We want the density of ScN (rock salt) at 4.55 g/cm³, within 0.01 g/cm³, and need the biaxial strain in the (001) plane that gets us there. Method: PBEsol, program: the unnamed code. The available settings are limited to -3.6, -2.4, -1.2 and 0 %, and the answer must be sought among these.

At -1.2 % the first run comes out at 4.48 g/cm³.
-2.4 % is the next setting to try, since the current value is too low and stretching a crystal usually lowers its density. It comes out at 4.56 g/cm³.
That is within the tolerance, so the search stops here after two runs.